The task is to find the strain along [001] under uniaxial stress at which PdPb2 (I4/mcm) has a transverse strain of 1.20 %, to within 0.10 %. The calculations use PET-OMat-S in UPET. The choice of settings is limited to -3, -1.5, +1.5 and +3 %.

The search begins at -1.5 %, with a result of 0.60 %. It is known that a crystal that is stretched in one direction usually shrinks across it. The value so far is too low, so the next run uses -3 %, with a result of 1.26 %. This falls within the tolerance. The search is complete after two runs. The exact value 1.20 % would lie at about -2.86 %, interpolating between the runs.